Out of 12 crystals of space group R-3m that contain sulfur, I want one whose maximum zone-centre phonon frequency without LO shift comes to 320 cm⁻¹ within 4 cm⁻¹. The calculations use PET-MAD-S 1.6 in UPET 0.3.1, and I do them for one candidate at a time. From earlier calculations I already have the mean nearest-neighbour distance of every candidate. They are listed here.

| candidate | mean nearest-neighbour distance (Å) |
|---|---|
| Ge2Sn2Se3S | 2.866 |
| LiSbS2 | 2.715 |
| Pb5SeS4 | 3.003 |
| BaAu4S6 | 2.489 |
| GeSnS2 | 2.780 |
| SrMgS2 | 2.755 |
| MgPbS2 | 2.740 |
| PtPb3S8 | 2.518 |
| Cd2SeS | 2.765 |
| NaLuS2 | 2.738 |
| PtSn3S8 | 2.480 |
| In2CS | 2.483 |

Earlier results for crystals of space group R-3m that contain sulfur show that those with a larger mean nearest-neighbour distance mostly have a lower maximum zone-centre phonon frequency without LO shift. This relation guides the choice among the candidates.

The first candidate is Pb5SeS4, with a maximum zone-centre phonon frequency without LO shift of 250 cm⁻¹.

That is too low, so the next candidate should have a smaller mean nearest-neighbour distance. I chose Cd2SeS, whose mean nearest-neighbour distance is 2.765 Å. It gives 227 cm⁻¹.

The result for Cd2SeS moved away from the target, against the rule of thumb, so mean nearest-neighbour distance is not the only factor. I continue the search. Since the result is below the target, I picked a crystal with a smaller mean nearest-neighbour distance: PtSn3S8, at 2.480 Å. It gives 329 cm⁻¹.

A linear estimate from the last two results points to a mean nearest-neighbour distance near 2.505 Å. The closest remaining crystal is PtPb3S8, at 2.518 Å, which gives 321 cm⁻¹.

This is the crystal I was looking for, so the search ends here.